## Which of the crystals of three elements has the wanted volume per atom

Among 9 crystals of three elements, which one has a volume per atom of 25.96 Å³, within 0.60 Å³? LDA calculations in CP2K 2026.2 are run for one candidate at a time.

For every candidate, the mean atomic mass is already known. It is listed below.

| candidate | structure | mean atomic mass (u) |
|---|---|---|
| Ge2SnAs | Pmm2 | 84.72 |
| Zn5HgTe6 | Cm | 107.76 |
| Zn2Cd5S7 | R3m | 65.52 |
| CoPSe3 | R-3 | 65.36 |
| CaHgO2 | R-3m | 68.17 |
| ZnCdO2 | Pmmm | 52.45 |
| NaInO2 | R-3m | 42.45 |
| NaInBr4 | P3m1 | 76.24 |
| Si3Ge3Sn2 | P3m1 | 67.45 |

For crystals of three elements, mean atomic mass and volume per atom mostly rise together: a higher mean atomic mass, a larger volume per atom. This guides which candidate comes next.

Run 1 is Si3Ge3Sn2. Its volume per atom comes out as 23.43 Å³. Too low. Next is a crystal with a higher mean atomic mass, NaInBr4 at 76.24 u. Result: 26.21 Å³. This is the crystal searched for. The search ends.